The target is an effective electron mass of 0.62 mₑ, within 0.01 mₑ, among 12 sheets that contain zirconium. The effective electron mass is obtained for one candidate at a time from PBE+D3(BJ) calculations in VASP.

For each candidate, the band gap has been obtained in earlier calculations. These values are as follows.

| candidate | form | band gap (eV) |
|---|---|---|
| Zr2PtSnS8 | single layer | 1.0 |
| ZrHf2TiBr4N4 | single layer | 1.4 |
| ZrHf2TiS8 | single layer | 0.6 |
| Zr2Se3S | 2 layers | 0.3 |
| ZrAsBr | single layer | 1.7 |
| ZrHf3S8 | single layer | 1.1 |
| ZrHfN2Cl2 | single layer | 2.1 |
| ZrHf3Se7S | 2 layers | 0.4 |
| ZrNCl | single layer | 1.9 |
| ZrHf3Se8 | single layer | 0.4 |
| ZrHf2S6 | single layer | 1.1 |
| Zr2HfSnS8 | single layer | 0.9 |

The choice is guided by earlier results for sheets that contain zirconium, in which those with a larger band gap mostly also have a larger effective electron mass.

A first calculation for Zr2HfSnS8 yields 0.36 mₑ. As the value falls short of the target, the next candidate is chosen with a larger band gap. This is ZrHf2TiBr4N4 (1.4 eV), which yields 0.34 mₑ. The result for ZrHf2TiBr4N4 does not follow the rule of thumb, as it moved away from the target. The band gap is therefore not all that matters, and the search is continued. With the value too low, ZrNCl is chosen next for its larger band gap of 1.9 eV. Its result is 0.57 mₑ. A straight line through the last two results puts the target at a band gap of about 2.0 eV. Of those left, ZrHfN2Cl2 comes nearest (2.1 eV), and it gives 0.62 mₑ. The search is complete, since this crystal meets the target, 0.62 mₑ.